**Looking through crystals of space group Cmc2_1 for the right band gap**

The task is to find which of 15 crystals of space group Cmc2_1 has a band gap of 0.9 eV, within 0.1 eV. We shall calculate the band gap with GLLB-SC in GPAW, taking one candidate after another. A separate method, r2SCAN, was used to relax the crystal structures before these calculations were run. The following table gives the mean atomic mass of each candidate. These values are already known.

\begin{tabular}{lr}
\hline
candidate & mean atomic mass (u) \\
\hline
Al2InN3 & 35.13 \\
Mg2CdSe2S & 58.50 \\
BaSrZnP2 & 70.46 \\
B3AsP2 & 28.22 \\
MgCd2S3 & 57.55 \\
Si3Ge2C & 40.25 \\
Cs2Te3 & 129.72 \\
MgZn2TeSe2 & 73.43 \\
Cs2S3 & 72.40 \\
Cs2Se3 & 100.55 \\
MgZnCdTeSe2 & 81.27 \\
Ge2N2O & 37.85 \\
MgCd2Se3 & 81.01 \\
Cd3TeSe2 & 103.80 \\
MgCd2TeSe2 & 89.11 \\
\hline
\end{tabular}

A helpful pattern from earlier results on crystals of space group Cmc2_1 is that a higher mean atomic mass usually comes with a smaller band gap. We follow it when choosing.

We begin with Mg2CdSe2S, which gives a band gap of 4.0 eV. That is too high, so we pick a crystal with a higher mean atomic mass: Cd3TeSe2, whose mean atomic mass is 103.80 u. It gives 0.8 eV. This is close enough, so this crystal is our answer after two runs.